### Matching a wanted effective hole mass within crystals that contain arsenic

Which of 13 crystals that contain arsenic has an effective hole mass of 1.222 mₑ, within 0.070 mₑ? We calculate the effective hole mass one candidate at a time with PBE in VASP. The table below gives the band gap of each candidate, taken from earlier calculations.

```
candidate,band gap (eV)
Al3Ga3As5N (Pmm2),0.50
Al5Ga3Sb2As6 (Cm),0.56
ZrCoAs (half-Heusler),1.21
AlIn3As2P2 (P1),0.49
Al3In2As5 (C2),0.81
Al3In2As3N8 (Pm),0.80
Ta2SbAsO8 (Pnn2),2.91
CrCuAsCl (R3m),0.61
Ca6AsPCl6 (P4/mmm),1.83
Al2In2SbAsP2 (Pmm2),0.53
Cs4Sb3AsP2 (Cm),0.46
Bi3AsO7 (P-1),2.06
Al2Ga2SbAs3 (Cmm2),0.36
```

The choice of candidates was guided by earlier results for crystals that contain arsenic, in which a larger band gap mostly came with a larger effective hole mass.

The first candidate is Ta2SbAsO8, whose effective hole mass comes out as 3.255 mₑ. The value exceeds the target, so the next candidate has a smaller band gap. This is ZrCoAs, with 1.21 eV, and it gives 1.232 mₑ. This is the crystal that was sought, and the search ends here.